The task: find the share of Sc replaced by Mg at which ScAg (CsCl type) has a density of 5.896 g/cm³, give or take 0.010 g/cm³. Calculations with PBE, run in SIESTA 5.4.2, will answer it. Keep in mind that runs can only be done at the following settings: 0, 25, 50, 75 and 100 %.

As a first run, we take 25 %. This gives 6.153 g/cm³. Since the result is too high and a single run cannot show the direction, we try 0 % next, which gives 6.274 g/cm³. Using a straight line through the two latest results, the estimate is about 78 %. The closest setting we can use is 75 %, and it yields 5.924 g/cm³. The last step went the right way but not far enough, so we go further, to 100 %. This gives 5.870 g/cm³. No setting gives a result within the tolerance. The two neighbours 75 % and 100 % have results on either side of the target of 5.896 g/cm³, and 100 % is the closer of them with 5.870 g/cm³. A straight line between the two results would meet the target at about 88 %.

For reference, here are all the runs from this walkthrough, listed in the order they were carried out.

\begin{tabular}{lr}
\hline
share replaced (\%) & density (g/cm³) \\
\hline
25 & 6.153 \\
0 & 6.274 \\
75 & 5.924 \\
100 & 5.870 \\
\hline
\end{tabular}